Calculations with r2SCAN in GPAW 26.7.0 serve to find the thickness of a hydrogen-capped film with (100) faces at which the band gap of Si3Sn (P2/m) equals 0.73 eV within 0.05 eV. Runs could be performed at 5.7, 11.4, 17.1 and 22.8 Å and at no other settings.

A first calculation at 17.1 Å gives 0.54 eV. With the value too low and only one run so far, a second run at 22.8 Å is needed. It yields 0.48 eV. The direction was wrong, so 5.7 Å, on the other side, is tried next. It gives 1.50 eV. The results at 5.7 Å and 17.1 Å bracket the target. A run at 11.4 Å, between the two, gives 0.72 eV. The result meets the target of 0.73 eV within the tolerance, so the search stops here.